Pressure needed for a given density in SiS2 (P2_1/c)

At which pressure does the density of SiS2 (P2_1/c) reach 2.560 g/cm³, within 0.030 g/cm³? Calculations with r2SCAN+D3(BJ) in the unnamed code answer this. Calculations can be done for 0, 2, 4 and 8 GPa and for no other setting.

We start at 0 GPa. The result is 2.237 g/cm³. The current value is too low. The next setting follows from physics, because pressure raises the density. We choose 2 GPa. It yields 2.437 g/cm³.

A linear estimate from the last two runs points to about 3.2 GPa. We run at 4 GPa, the closest setting available. The result is 2.575 g/cm³. This result meets the target. The search stops after three runs.

The table below lists all runs in the order they were made.

\begin{tabular}{lr}
\hline
pressure (GPa) & density (g/cm³) \\
\hline
0 & 2.237 \\
2 & 2.437 \\
4 & 2.575 \\
\hline
\end{tabular}